## Selecting from crystals of space group Pm by density

We search 14 crystals of space group Pm for a density of 7.2 g/cm³ within 0.2 g/cm³, calculating each candidate separately with SevenNet-0 in SevenNet 0.13.0.

The table below lists the mean atomic mass of each candidate, which is already known.

```
candidate      mean atomic mass (u)
InAg7AuSn                       119
Zn2CdCuO4                        46
In3Ag5O4                         79
Ti3Co2NiSi2Ge                    50
ZrTiNb2Si4                       55
AlGa2BN4                         29
Nb2VPO10                         31
Al5CoCuIrRu2                     65
Li4MgZnSiGeO8                    22
ZrTi2NiSi4                       45
Ti2NbAl5Co4                      47
HfTiNb2O8                        45
Ga3InSb2As2                      90
YAuH2O4                          44
```

The search draws on a trend from earlier results: crystals of space group Pm with a higher mean atomic mass mostly have a higher density. The first candidate is YAuH2O4, with a density of 6.5 g/cm³. To raise the value, the next candidate is Ti3Co2NiSi2Ge, with a higher mean atomic mass of 50 u. It gives 6.2 g/cm³. The rule of thumb fails for Ti3Co2NiSi2Ge, whose result moves away from the target. Other factors besides the mean atomic mass matter. To raise the value, the next candidate is ZrTiNb2Si4, with a higher mean atomic mass of 55 u. It gives 5.7 g/cm³. Contrary to the rule of thumb, ZrTiNb2Si4 moves the result away from the target, so the mean atomic mass does not tell the whole story. Since the value is too low, we move to a higher mean atomic mass and calculate In3Ag5O4 (79 u), which yields 7.3 g/cm³. This crystal meets the target, and the search ends.